**Search over the share of In replaced by Al for a specified bulk modulus in InN (zinc blende)**

For InN (zinc blende), we look for the share of In replaced by Al giving a bulk modulus of 201 GPa, accepting results within 3 GPa. The calculations use PBEsol in the unnamed code. Runs are possible at 0, 25, 50, 75 and 100 % and at no other setting.

At 25 %, the initial run yields 151 GPa. Too low. A single run cannot indicate the direction of change, so we try 50 % next, which gives 166 GPa. Since the value has moved towards the target but not reached it, 100 % is tried next, with a result of 200 GPa. That is within the tolerance of the target value, and no further runs are needed.